Selecting from crystals of space group Fmm2 by formation energy

Task: among 11 crystals of space group Fmm2, find one whose formation energy is −1.3061 eV/atom, within 0.0500 eV/atom. The formation energy comes from PBE calculations in the unnamed code, done one at a time.

The table below gives the volume per atom of every candidate, taken from earlier calculations.

| candidate | volume per atom (Å³) |
|---|---|
| Ag3W4 | 16.7 |
| MgZnCd4PdPt | 18.3 |
| YScAl2In4N8 | 12.0 |
| K3PSe2S2 | 30.7 |
| Na3PSe2S2 | 23.7 |
| NiCuIr | 13.0 |
| Al12Ni2Rh6IrRu3 | 13.3 |
| Cs2SnI3Cl3 | 42.6 |
| Li3PSe2S2 | 21.8 |
| Fe2Pd3Pt3 | 14.8 |
| Zn3CdTe2Se2 | 27.9 |

The search relies on a trend seen in earlier results for crystals of space group Fmm2. Those with a larger volume per atom mostly have a lower formation energy.

First comes Al12Ni2Rh6IrRu3, with a formation energy of −0.9131 eV/atom. The value lies above the target, so the next candidate needs a larger volume per atom. MgZnCd4PdPt, with 18.3 Å³, gives −0.2317 eV/atom. For MgZnCd4PdPt the value went the wrong way, contrary to the rule of thumb. The volume per atom alone does not decide the outcome, and the search continues. Since the value is too high, Cs2SnI3Cl3 is chosen next for its larger volume per atom, 42.6 Å³. It gives −1.2974 eV/atom. That settles it: this is the crystal that was looked for.